We want to know at which strain along [001] under uniaxial stress the minimum direct gap of ZrSnS4 (P2/m) comes to 1.424 eV, allowing 0.010 eV either way. HSE06 calculations in VASP will tell us. Before these calculations, all structures were relaxed with PBE+D3(BJ). The available runs cover -2, -1, 0, +1 and +2 %, and no other settings.

Our first run is at +2 %. The result is 1.219 eV. With +1 %, the next run gives 1.260 eV. This is the only direction left, because the first run used the last setting at one end of the range and its value was too low.

A linear estimate based on the last two runs points to about −3.0 %. We take the nearest available setting, −2 %, which gives 1.420 eV. We are within the tolerance now, so the search stops here after three runs.